### Screening crystals that contain phosphorus for a given Debye temperature

A Debye temperature of 329.95 K, within 10.00 K, is sought among 14 crystals that contain phosphorus. Candidates are calculated one after another with PET-MAD-S 1.6 in UPET 0.3.1.

The mean atomic mass is already available for each candidate. It is shown in the table.

```
candidate,mean atomic mass (u)
Al3Ga2InP6 (P31m),43.42
Sr2PBr (R-3m),71.53
MgPbAsP (R3m),84.35
GaIn6P7 (R3m),69.68
Al3Ga5P4N4 (P1),38.09
NbP (WC type),61.94
Al6SbAs2P3 (Pm),43.87
Al8Sb4AsP3 (I-4m2),54.42
AuP2 (P2_1/c),86.31
B3AsPN (P3m1),25.39
ZnBeGeSnP4 (Ama2),48.70
WMoAsP3 (Cm),74.61
AlGa2P3 (I-4m2),43.23
Al5In2As5P2 (R3m),57.22
```

In crystals that contain phosphorus, the mean atomic mass and the Debye temperature mostly move in opposite directions, as earlier results show. Those with a higher mean atomic mass thus tend to have a lower Debye temperature. This guided the search. The first calculation, for Sr2PBr, gives 241.77 K. The result is too low. The next crystal, NbP, has a lower mean atomic mass of 61.94 u. It yields 547.67 K. A linear estimate from the last two results gives a mean atomic mass of about 68.77 u. The closest remaining crystal is GaIn6P7, at 69.68 u. Its result is 296.62 K. Of the values computed in three runs, the one for GaIn6P7 (296.62 K) came closest. By those results and the search rule, the wanted crystal should have a mean atomic mass between 61.94 u and 69.68 u. No untried candidate falls there, so the search ends without a result.